# The mean nearest-neighbour distance of crystals that contain carbon: locating a match

We search among 11 crystals that contain carbon for one with a mean nearest-neighbour distance of 1.80 Å within 0.02 Å, computing one candidate after the other with LDA in VASP 6.6.1.

Each candidate comes with a known mean atomic mass, listed below.

| candidate | structure | mean atomic mass (u) |
|---|---|---|
| TiTaC2 | P4/mmm | 63.21 |
| KHgCO3F | P-6m2 | 45.53 |
| HfSiC2 | Pmm2 | 57.65 |
| Ta3NbC4 | R-3m | 85.47 |
| NaZnCO3F | P-6m2 | 23.91 |
| HfWCN | P31m | 97.09 |
| Ta2MoCN2 | Amm2 | 82.98 |
| MnCoC2O6 | R-3 | 23.39 |
| TiSi2C3 | P3m1 | 23.34 |
| Ge8Sn3C | Pm | 79.10 |
| TaMo3C4 | Pm-3m | 64.61 |

To choose candidates, we use a trend from earlier results: among crystals that contain carbon, a higher mean atomic mass mostly comes with a larger mean nearest-neighbour distance.

1. A first calculation for KHgCO3F yields 1.77 Å.
2. The value lies below the target, so the next candidate has a higher mean atomic mass: HfSiC2 at 57.65 u, giving 1.81 Å.

With this the target 1.80 Å is reached, and this crystal is our answer. The search uses two runs.